### Search among films that contain oxygen for a target electron affinity

This section searches 14 films that contain oxygen for an electron affinity of 3.4 eV ± 0.1 eV. Calculations use WC in SIESTA 5.4.2, one candidate at a time. All structures had been relaxed beforehand using PBEsol. Earlier calculations give the following band gap for each candidate.

| candidate | crystal structure | film | band gap (eV) |
|---|---|---|---|
| SiGeO4(110) | C222_1 | 15.0 Å | 3.92 |
| Na2SO4(001) | Fddd | 15.4 Å | 5.06 |
| LaTaN2O(110) | Fmmm | 8.4 Å | 1.09 |
| Li4SiGeO6(010) | Cm | 9.5 Å | 4.16 |
| Ca4As2O(100) | I4/mmm | 4.5 Å | 1.67 |
| TiO2(001) | I4_1/amd | 9.6 Å | 1.41 |
| ZrO2(001) | – | 8 Å, O at the surface | 3.81 |
| La2O3(0001) | P-3m1 | 6.0 Å | 4.14 |
| TiGeO4(010) | Cmmm | 6.4 Å | 1.76 |
| MgSiO3(100) | C2/m | 20.7 Å | 3.19 |
| HfTiO4(001) | P2/c | 10.1 Å | 2.19 |
| SrWO4(001) | I4_1/a | 5.9 Å | 4.48 |
| SrHf2PbO6(100) | I-42m | 8.6 Å | 2.90 |
| ZnSiO3(001) | C2/m | 5.5 Å | 2.69 |

The choice of the next candidate follows a trend seen in earlier results for films that contain oxygen: a larger band gap mostly comes with a smaller electron affinity. Candidate 1: ZnSiO3(001), result 4.4 eV. This is too high, so a crystal with a larger band gap is next: ZrO2(001), with 3.81 eV. It gives 3.2 eV. This is too low, so a crystal with a smaller band gap is next: MgSiO3(100), with 3.19 eV. It gives 3.4 eV. This crystal is the one that was looked for.